### Searching crystals that contain calcium for a target elastic constant C44

We searched 10 crystals that contain calcium for an elastic constant C44 of 43 GPa within 1 GPa, calculating one candidate at a time with PET-OMAD-S in UPET.

Earlier calculations give the mean nearest-neighbour distance of each candidate:

| candidate | mean nearest-neighbour distance (Å) |
|---|---|
| CaGaSnH (P3m1) | 2.146 |
| Ca2MgS3 (P-3m1) | 2.717 |
| CaZnGaPt (R3m) | 2.638 |
| CaLiAlAg (F-43m) | 2.928 |
| CaTa2O6 (P-31m) | 2.032 |
| CaMg14Ta (P-6m2) | 3.055 |
| CaPbTe2 (P4/mmm) | 3.191 |
| CaHfAu2Sn4 (P4/mmm) | 3.060 |
| CaGaGeH (P3m1) | 2.080 |
| Ca3GeS (Pm-3m) | 2.812 |

For crystals that contain calcium, earlier results mostly pair a larger mean nearest-neighbour distance with a lower elastic constant C44, and this guides the search. We start with CaMg14Ta, which gives 19 GPa. Below the target, hence CaGaSnH next, whose mean nearest-neighbour distance of 2.146 Å is smaller. Result: 28 GPa. Since the value is too low, we pick CaTa2O6 with its smaller mean nearest-neighbour distance (2.032 Å) and obtain 43 GPa. This lies close enough to the target of 43 GPa, which makes this crystal the answer.